Identifying a crystal of suitable elastic constant C13 among crystals that contain lead

Among 11 crystals that contain lead, the aim is to find one whose elastic constant C13 equals 46.70 GPa to within 3.00 GPa. Candidates are calculated one after another with MACE-MPA-0 in MACE 0.3.16. The following table reports the formation energy of each candidate from earlier calculations.

| candidate | formation energy (eV/atom) |
|---|---|
| GePb3C2 (P3m1) | 1.09 |
| Ba2TiPbO6 (P4mm) | −2.53 |
| Zn3PbS4 (R3m) | −0.66 |
| Sn2Pb2Te3Se (P4/mmm) | −0.38 |
| Zn4PbS5 (I-4m2) | −0.68 |
| Si5PbN8 (R-3m) | −0.44 |
| ZrSnPb2O6 (P4/mmm) | −2.02 |
| ZrHfPb2O6 (R3m) | −2.66 |
| TiPbSeO2 (P4/mmm) | −1.68 |
| Mn2AlGaPb2 (P4mm) | 0.10 |
| PbSb2O6 (P-31m) | −1.61 |

Within crystals that contain lead, earlier results link a higher formation energy to a smaller value of elastic constant C13 in most cases. The candidates are chosen accordingly.

1. The first candidate is Zn3PbS4, with an elastic constant C13 of 26.48 GPa.
2. To raise the value, the next candidate is PbSb2O6, with a lower formation energy of −1.61 eV/atom. Its result is 45.83 GPa.

With this result the search for a crystal matching 46.70 GPa is complete.